### Search over biaxial strain in the (0001) plane for a prescribed minimum direct gap of W3MoS8 (P-6m2)

Objective: find the biaxial strain in the (0001) plane at which the minimum direct gap of W3MoS8 (P-6m2) reaches 1.19 eV within 0.02 eV. Each run is a PBE+D3(BJ) calculation in VASP. Runs are available only at the following settings: 0, +1.5, +3 and +4.5 %.

The first run is made at +1.5 % and gives 1.33 eV.

The value is too high, and the direction of change is not yet known. A second run at +3 % gives 1.19 eV.

This meets the target within the tolerance, which concludes the search.